Setting the mean nearest-neighbour distance of Si4SnC (Imm2) by biaxial strain in the (001) plane

Calculations with PBEsol in VASP 6.6.1 determine at which biaxial strain in the (001) plane the mean nearest-neighbour distance of Si4SnC (Imm2) reaches 2.188 Å, to within 0.002 Å. The accessible settings are limited to -3.6, -2.4, -1.2 and 0 %.

Run one, at 0 %: 2.200 Å. The value so far is too high. Since stretching a crystal usually moves its atoms apart, the next run uses -2.4 %, which gives 2.178 Å. The linear estimate from the last two runs is about -1.3 %. The closest setting available is -1.2 %, which gives 2.189 Å. This is within the tolerance, so the search ends.